I looked for the thickness of a film with (100) faces that brings the electron affinity of SrBrF (P4/nmm) to 1.25 eV, within 0.02 eV, using r2SCAN in VASP and trying one setting after another. Bear in mind that the calculations can be set up at 4.2, 6.3, 8.3 and 10.4 Å and at no other settings.

The first run, at 8.3 Å, gave 1.20 eV. It was too low, and without a second point I had no idea which way to go, so I ran 4.2 Å as well, giving 1.90 eV. With the target somewhere between the results at 4.2 Å and 8.3 Å, I chose 6.3 Å, between the two, and obtained 1.24 eV. Since this lies within the tolerance, the search was complete after three runs.